**Setting the mean nearest-neighbour distance of V3Ge (Pm-3n) by variation of shear strain between [110] and [001]**

The question addressed was at what shear strain between [110] and [001] the mean nearest-neighbour distance of V3Ge (Pm-3n) would be 2.3979 Å, with a tolerance of 0.0010 Å. It was answered by a series of HISS calculations in the unnamed plane-wave code. The calculations were restricted to 0, +1.8, +3.6 and +5.4 %, and no other settings were available.

A first calculation was carried out at 0 % and gave 2.4196 Å. Because the opening run sat at an extreme of the range and its result exceeded the target, the search continued from the one side left open. Setting +1.8 % was tried next and yielded 2.4192 Å.

The direction of the last step was correct, but the target had not yet been reached. A run at +5.4 % gave 2.3985 Å. This met the target of 2.3979 Å within the tolerance, and no further runs were made.